For CdGeP2 (I-42d), we ask which biaxial strain in the (110) plane gives a density of 4.49 g/cm³, with a tolerance of 0.01 g/cm³, and answer it with PBEsol runs in SIESTA. Runs can be performed at 0, +0.8, +1.6 and +2.4 %, but not at any intermediate setting.

Our first run is at +0.8 % and gives 4.55 g/cm³.
The value we have is too high, and stretching a crystal usually lowers its density. This places the next run at +2.4 %, which returns 4.45 g/cm³.
A linear estimate from the last two results points to about +1.76 %, so we run at +1.6 % and obtain 4.50 g/cm³.
This lies within the tolerance, which completes the search.